**Choice of the shear strain between [1-100] and [11-20] for a given mean nearest-neighbour distance of Si5Ge3 (P3m1)**

Calculations with GFN1-xTB in tblite 0.8.0 are used to find at which shear strain between [1-100] and [11-20] the mean nearest-neighbour distance of Si5Ge3 (P3m1) comes to 2.442 Å, within 0.001 Å. The choice of setting is limited to 0, +1.8, +3.6 and +5.4 %.

A first calculation at +1.8 % yields 2.439 Å.

The value is below the target. To find the direction, we run at +5.4 % and get 2.433 Å.

A straight line through the last two runs reaches the target at about 0.0 %. The nearest available setting is 0 %. It gives 2.442 Å.

This lies within the tolerance. The search stops here, after three runs.

The full list of runs is given below, in run order.

| strain (%) | mean nearest-neighbour distance (Å) |
|---|---|
| 1.8 | 2.439 |
| 5.4 | 2.433 |
| 0 | 2.442 |